Target: a density of states near the Fermi level of 0.695 states/eV per atom for TaAl (P4/mmm), within 0.007 states/eV per atom. Variable: thickness of a film with (110) faces. Method: PBEsol in FLEUR MaX-R8.1. Only the following settings are available: 6, 7.9, 9.9 and 11.9 Å.

At 7.9 Å, the first run gives 0.608 states/eV per atom.
A second run is needed to find the direction, since the value is too low. At 9.9 Å it gives 0.567 states/eV per atom.
Reverse the direction. The run at 6 Å gives 0.693 states/eV per atom.
The tolerance is met. The search stops here.